**Exercise: setting the band gap of CsBr (rock salt) by changing the biaxial strain in the (001) plane**

Here the task is to tune the biaxial strain in the (001) plane until the band gap of CsBr (rock salt) is 4.885 eV, within 0.006 eV. The runs are done with r2SCAN in VASP. The available runs cover -4.5, -3, -1.5 and 0 %, and no other settings.

At -3 %, the first calculation gives 4.990 eV.

The result is too high, but a single run cannot tell us which way to move. A second run at 0 % gives 4.887 eV. This lies within the tolerance of the target, so no further runs are needed.